We search 10 crystals that contain cobalt for a density of 8.790 g/cm³, within 0.200 g/cm³. Each candidate is calculated in turn with SevenNet-l3i5 in SevenNet.

Each candidate is listed below with its known mean atomic mass.

| candidate | mean atomic mass (u) |
|---|---|
| Al5Co2 (P6_3/mmc) | 36 |
| CoNiCu3Pt (P4mm) | 84 |
| Co5Cu (C2/m) | 60 |
| CoSn (R-3m) | 89 |
| MnFeCo3Ni3 (P4mm) | 58 |
| TiCoSi (Pnma) | 45 |
| CoPd (Pmma) | 83 |
| CoGe (C2/m) | 66 |
| CrFeCoMo3B4 (Pm) | 50 |
| MnCoNiPb (F-43m) | 95 |

Among crystals that contain cobalt, earlier results link a higher mean atomic mass to a higher density in most cases. This guides the search.

The first candidate is CrFeCoMo3B4. Its density comes out at 8.169 g/cm³. Since the result is too low, MnFeCo3Ni3 comes next. Its mean atomic mass of 58 u is higher. The calculation gives 8.803 g/cm³. This is the crystal that was sought.